Calculations with LDA in CP2K are used to determine the pressure at which BiO2 (P4_2/mnm) reaches a mean nearest-neighbour distance of 2.214 Å, allowing a deviation of 0.002 Å. Calculations are available only at 0, 2, 4 and 8 GPa, so the answer can be given only in terms of these settings.

The first run, at 8 GPa, gives 2.166 Å.

The present value is too low. Given that pressure usually brings the atoms closer together, the appropriate step is towards 4 GPa, and the run at that setting returned 2.188 Å.

A linear estimate based on the last two runs puts the target near -0.7 GPa. Since the closest setting available is 0 GPa, the run is made there, with a result of 2.215 Å.

This lies within the tolerance of the target, and the search therefore ends here.